**Tuning the volume per atom of ScRu (CsCl type) by varying the strain along [110] under uniaxial stress**

To find the strain along [110] under uniaxial stress at which ScRu (CsCl type) has a volume per atom of 16.646 Å³ (within 0.020 Å³), I ran PBE calculations in CP2K. Only -3, -1.5, 0, +1.5 and +3 % are available as settings for the runs.

The first run, at 0 %, gives 16.521 Å³.

So far the value is too low. The next setting follows from the fact that stretching a crystal usually gives it more volume, which points to +3 %. Its result is 16.688 Å³.

With the target between the values at 0 % and +3 %, the next setting is +1.5 %. The result there is 16.602 Å³.

There is no setting between +1.5 % and +3 %, and the target of 16.646 Å³ sits between their results without either being within the tolerance. The closest is +3 %, giving 16.688 Å³. A linear estimate for the target is about +2.3 %.